The question here is which of 14 crystals that contain boron has a formation energy of -1.93 eV/atom, within 0.10 eV/atom. The formation energy is calculated one candidate at a time with SevenNet-l3i5+D3(BJ) in SevenNet 0.13.0. Earlier calculations provide the mean nearest-neighbour distance for every candidate, as summarised below.

| candidate | structure | mean nearest-neighbour distance (Å) |
|---|---|---|
| AlCu2BSe4 | I-4 | 2.199 |
| BaGaBO3F2 | P6_3/m | 1.780 |
| Al2GaB3N6 | Cm | 1.611 |
| LiGeBO4 | I-4 | 1.595 |
| AlB3As4 | P-6m2 | 2.109 |
| BaGaBH2O3 | P6_3/m | 1.667 |
| AlBN2 | P-6m2 | 1.675 |
| K3Ta3B2O12 | P-62m | 1.849 |
| Mg2B2O5 | P-1 | 1.509 |
| InBN2 | P-4m2 | 1.781 |
| InCu2BSe4 | I-4 | 2.233 |
| LiSiBO4 | I-4 | 1.577 |
| GaB2Sb3 | Cc | 2.334 |
| GaBPN | R3m | 1.753 |

The choice of candidates is guided by earlier results for crystals that contain boron, in which a larger mean nearest-neighbour distance mostly came with a higher formation energy.

We start with AlB3As4, which gives 0.63 eV/atom. To bring the value down, we go to a smaller mean nearest-neighbour distance. The candidate LiSiBO4, at 1.577 Å, gives -2.63 eV/atom. Following a straight line through the last two results, the target should lie near a mean nearest-neighbour distance of 1.691 Å. The closest remaining candidate, AlBN2 at 1.675 Å, gives -0.51 eV/atom. A straight line through the last two results places the target at a mean nearest-neighbour distance of about 1.609 Å. The closest remaining candidate is Al2GaB3N6 (1.611 Å), which gives -0.87 eV/atom. The result lies above the target. We therefore move to a smaller mean nearest-neighbour distance and calculate LiGeBO4 (1.595 Å), which yields -2.14 eV/atom. The search was stopped after five runs. Its rule, together with the values obtained, points to a mean nearest-neighbour distance somewhere between 1.595 Å and 1.611 Å, and no untried candidate lies there. The closest result was the one for LiGeBO4, which gave -2.14 eV/atom.